The task is to find which of 8 crystals of three elements has a maximum zone-centre phonon frequency without LO shift of 201 cm⁻¹, within 10 cm⁻¹. The maximum zone-centre phonon frequency without LO shift is calculated for one candidate at a time with PBE in VASP. The candidates and their known mean atomic mass are listed below.

```
candidate              mean atomic mass (u)
AlFe2W (Heusler)                       80.6
BaSrO2 (R-3m)                          64.2
MgZn3O4 (P3m1)                         35.6
Si8GeC (Imm2)                          30.9
AlInPd (half-Heusler)                  82.7
Ge2SeS (Pmm2)                          64.1
ZrTi3O8 (P-4m2)                        30.2
LiGaS2 (R3m)                           35.2
```

Earlier results for crystals of three elements show that those with a higher mean atomic mass mostly have a lower maximum zone-centre phonon frequency without LO shift. This guides the choice of candidates.

The first candidate is AlFe2W, with a calculated maximum zone-centre phonon frequency without LO shift of 340 cm⁻¹. The result is too high. The next candidate therefore has a higher mean atomic mass: AlInPd, at 82.7 u, which gives 200 cm⁻¹. The value is within the tolerance of the target, so this is the crystal that was looked for, and two runs were needed.